The task is to find, among 9 crystals that contain bismuth, one whose maximum zone-centre phonon frequency without LO shift is 493 cm⁻¹ within 20 cm⁻¹. Calculations use r2SCAN in the unnamed code, one crystal at a time. For each candidate, the volume per atom from earlier calculations is as follows.

| candidate | structure | volume per atom (Å³) |
|---|---|---|
| BiSb | R3m | 34.364 |
| AlGaBi2 | P3m1 | 32.171 |
| InBi2N3 | P-3m1 | 15.409 |
| Sc2AlBiO6 | R3 | 11.904 |
| K2TaBiO6 | Fm-3m | 13.495 |
| TaNbBi2O8 | P2 | 13.277 |
| Cd2BiCl | R3m | 34.934 |
| K2TaBiO6 | P4/mmm | 13.562 |
| BiBrO | Pnma | 22.440 |

Among crystals that contain bismuth, a larger volume per atom has mostly gone with a lower maximum zone-centre phonon frequency without LO shift in earlier results, and the choice follows this.

1. Calculated first, Cd2BiCl has a maximum zone-centre phonon frequency without LO shift of 152 cm⁻¹.
2. That is too low, so a crystal with a smaller volume per atom is next: BiBrO, at 22.440 Å³. It gives 497 cm⁻¹.

With this result the search is complete: this crystal meets 493 cm⁻¹.